To find which of 10 crystals that contain oxygen reaches a minimum direct gap of 0.605 eV (within 0.040 eV), I calculated candidates one after the other using LDA in Elk. All structures had been relaxed beforehand with rev-vdW-DF2.

The mean atomic mass was already known for every candidate, as listed below.

| candidate | mean atomic mass (u) |
|---|---|
| ZnSnO2 (P4mm) | 54.02 |
| PbO (Cmce) | 111.60 |
| ZnO (zinc blende) | 40.69 |
| PbO (P4/nmm) | 111.60 |
| Sc2Ge2O5 (P-3m1) | 35.02 |
| LiBiO2 (P4mm) | 61.98 |
| LiAsO2 (P4mm) | 28.46 |
| GeSnO2 (P4mm) | 55.83 |
| CaSnO2 (P4mm) | 47.70 |
| ZnO (rock salt) | 40.69 |

Among crystals that contain oxygen, a higher mean atomic mass has mostly gone with a larger minimum direct gap in earlier results. That steered which candidate I picked next.

Starting with PbO (Cmce), I got a minimum direct gap of 1.743 eV.

That is too high, so the next candidate needed a lower mean atomic mass: ZnO (zinc blende), with 40.69 u. It gave 0.604 eV.

That matches the target of 0.605 eV, so the search among the crystals ended here after two runs.